**Tuning the density of TaNbCN (Pm) by biaxial strain in the (001) plane**

Target: a density of 11.189 g/cm³ for TaNbCN (Pm), within 0.020 g/cm³. Setting varied: biaxial strain in the (001) plane. Method: PBEsol in VASP 6.6.1. Keep in mind that the calculations are available at -1, 0, +1 and +2 % and at no other settings.

The first run, at 0 %, gives 11.364 g/cm³. At this point the result is too high. It is known that stretching a crystal usually lowers its density. Following that, the next run uses +1 %, and the value there is 11.203 g/cm³. This is acceptably close to the target of 11.189 g/cm³, so the search is complete.